I looked for the share of Te replaced by P at which the entropy at 298 K of LaTe (rock salt) reaches 44.72 J/(K·mol of atoms), within 0.60 J/(K·mol of atoms), by calculating it with PBEsol in Quantum ESPRESSO 7.5. Only 0, 25, 50, 75 and 100 % can be used as settings.

Starting at 100 %, I obtain 33.09 J/(K·mol of atoms). The value from the first run, taken at an end of the range, was too low. The settings left to try all lie on the same side of it. Of these, 50 % is next, with a result of 39.19 J/(K·mol of atoms). A linear estimate from the last two points gives about 5 %, so I chose the nearest available setting, 0 %. This yields 44.84 J/(K·mol of atoms). The value is within the tolerance, so the search was complete after three runs.

All runs discussed above are listed in the table that follows, from first to last.

| share replaced (%) | entropy at 298 K (J/(K·mol of atoms)) |
|---|---|
| 100 | 33.09 |
| 50 | 39.19 |
| 0 | 44.84 |